## A target longitudinal speed of sound for Zr2TeSO2 (P2_1) and the share of Zr replaced by Hf that yields it

We vary the share of Zr replaced by Hf for Zr2TeSO2 (P2_1). The goal is a longitudinal speed of sound of 4.242 km/s, within 0.030 km/s. The calculations use MACE-MPA-0 in MACE. The runs are limited to 25, 50, 75 and 100 %.

We begin with 75 %. This gives 4.356 km/s. We are above the target. With one run, the trend is unknown. The next run is at 50 % and gives 4.434 km/s. The result moved away from the target. We therefore try 100 %, in the other direction. The result is 4.245 km/s. This value is close enough to the target. No further runs are needed.